The task is to find the biaxial strain in the (0001) plane at which B (R-3m) has a minimum direct gap of 1.471 eV, within 0.030 eV. Calculations with PBEsol, run in FLEUR MaX-R8.1, provide the answer. The available runs cover -3, -2, -1 and 0 % and nothing in between.

A first run at 0 % returns 1.663 eV. An extreme setting was tried first, and the result was too high. The settings on the far side of it do not exist, so the search turns to -1 %. This run gives 1.470 eV. This result falls inside the tolerance, and the search stops here. By interpolation between the runs, the setting for exactly 1.471 eV is roughly -0.99 %.